The question is which of 12 crystals of space group Pmmm that contain copper has a Fermi velocity of 3.23 ×10⁵ m/s, within 0.10 ×10⁵ m/s. The Fermi velocity is calculated for one candidate at a time with PBE in GPAW 26.7.0.

Each candidate's mean nearest-neighbour distance, known from earlier calculations, appears in the following table.

| candidate | mean nearest-neighbour distance (Å) |
|---|---|
| CuPd3 | 2.699 |
| Ni3Cu | 2.480 |
| CuPt3 | 2.712 |
| CoCuPt2 | 2.659 |
| CaCuSO | 2.264 |
| CuRh3 | 2.663 |
| Fe2CoCu | 2.501 |
| TiAlCoCu | 2.530 |
| TiCoCu2 | 2.408 |
| Ti2AlCu | 2.663 |
| CaCuSeO | 2.309 |
| CaCuTeO | 2.396 |

Guiding the choice is a trend seen in earlier results for crystals of space group Pmmm that contain copper, where a larger mean nearest-neighbour distance mostly goes with a lower Fermi velocity. A first calculation, for Ni3Cu, yields a Fermi velocity of 1.98 ×10⁵ m/s. Too low. Next comes CaCuSeO, whose mean nearest-neighbour distance is smaller, at 2.309 Å, and its result is 5.01 ×10⁵ m/s. From a linear estimate through the last two results, the target lies near a mean nearest-neighbour distance of 2.409 Å. The closest remaining candidate is TiCoCu2, at 2.408 Å, which gives 3.20 ×10⁵ m/s. With this result, the crystal sought has been found.